**Matching a target density within a set of crystals that contain zirconium**

This page tracks a search through 12 crystals that contain zirconium for a density of 5.8 g/cm³ within 0.1 g/cm³, with each candidate calculated separately in VASP at the LDA level. For guidance, the table below gives the known mean atomic mass of each candidate.

\begin{tabular}{lrr}
\hline
candidate & structure & mean atomic mass (u) \\
\hline
Zr2MoN3 & P-3m1 & 53 \\
ZrTaSiGe & Pmm2 & 93 \\
ZrNbC & P2/m & 65 \\
Sc4ZrHfSi2O14 & Cm & 33 \\
ZrHfNb2W2 & Pmma & 137 \\
ZrNiGe & P6\_3mc & 74 \\
ZrNiSi2Ge2 & F222 & 59 \\
ZrHfIn4Si2O14 & Cm & 46 \\
Ba2ZrTiO6 & P4mm & 51 \\
Zr2Ni2SiGe & Pmn2\_1 & 67 \\
ZrHf2SiO8 & Pmm2 & 50 \\
Zr2HfWSi4 & Pm & 82 \\
\hline
\end{tabular}

For crystals that contain zirconium, earlier results suggest that the mean atomic mass and the density mostly rise together, so those with a higher mean atomic mass tend to have a higher density. This guides the choice. For ZrTaSiGe, the first candidate, the calculation yields 9.2 g/cm³. The target lies below this value. The next crystal should have a lower mean atomic mass, and ZrHfIn4Si2O14, at 46 u, is chosen. Its result is 5.8 g/cm³. This is the crystal we were looking for, so the search ends here, after two runs.